**Finding the share of In replaced by Ti that gives In2O3 (R-3c) a chosen density**

In this part I wanted to find out at which share of In replaced by Ti the density of In2O3 (R-3c) reaches 5.9 g/cm³, within 0.1 g/cm³. To answer this I ran calculations with PBE in Quantum ESPRESSO 7.5. My calculations are limited to the settings 0, 25, 50, 75 and 100 %.

For a starting point I chose 25 %. This gave 6.4 g/cm³. The first result was too high. To see which direction would bring it down, I also calculated at 75 % and got 5.2 g/cm³. From a linear estimate based on the last two runs, the target should be at about 46 %. I ran the closest available setting, 50 %, and got 5.9 g/cm³. Because this result is within the tolerance of the target, I did not need any further runs.